**A crystal with a chosen linear thermal expansion coefficient at 300 K among crystals of space group P4/mmm**

The question was which of 17 crystals of space group P4/mmm comes to a linear thermal expansion coefficient at 300 K of 11.7 ×10⁻⁶/K, within 1.0 ×10⁻⁶/K. I calculated the linear thermal expansion coefficient at 300 K one candidate at a time with PET-OMAD-S in UPET 0.3.1.

The table below lists the bulk modulus of each candidate, taken from earlier calculations.

```
candidate,bulk modulus (GPa)
TaCo2Ir,281.66
NbRhIr2,276.34
Mg2AgAu,76.70
Mg2SeS,69.19
Ga2CoRu,191.13
ZnNiCu2,158.43
SrPbF4,74.39
GaAlN2,228.94
TaCo2Ru,252.75
K2BrCl,16.00
Al2CuIr,169.20
Cd3SnS4,71.81
HfTaCN,272.20
K4TeSe,15.16
SrAg,30.88
Sr2TeSe,35.83
Mg4SiSn,46.34
```

In earlier results for crystals of space group P4/mmm, the ones with a higher bulk modulus mostly have a smaller linear thermal expansion coefficient at 300 K, so I picked candidates with that in mind. The search began with K4TeSe, at 31.1 ×10⁻⁶/K. This was too high, which called for a higher bulk modulus. I chose GaAlN2 at 228.94 GPa, and the result was 9.7 ×10⁻⁶/K. A linear estimate from the last two results gives a bulk modulus of roughly 208.96 GPa, so I took Ga2CoRu, the nearest of those left at 191.13 GPa, and got 11.4 ×10⁻⁶/K. That matches 11.7 ×10⁻⁶/K, so this crystal is the one the search was after.